# Matching a target strain normal to the plane in Pb2SeS (P4/mmm) by varying the biaxial strain in the (110) plane

For Pb2SeS (P4/mmm), a strain normal to the plane of -0.408 % is wanted, within 0.040 %. The biaxial strain in the (110) plane that gives it is found from LDA calculations in Quantum ESPRESSO. No settings other than -2.4, -1.2, +1.2 and +2.4 % can be used for the runs.

The starting point is +1.2 %. There, -0.199 % is found.
+2.4 % is chosen next. The reason is that the current value is too high and a crystal that is stretched in a plane usually gets thinner across it. The run at +2.4 % gives -0.403 %.
The result is close enough to -0.408 %, and the search is complete.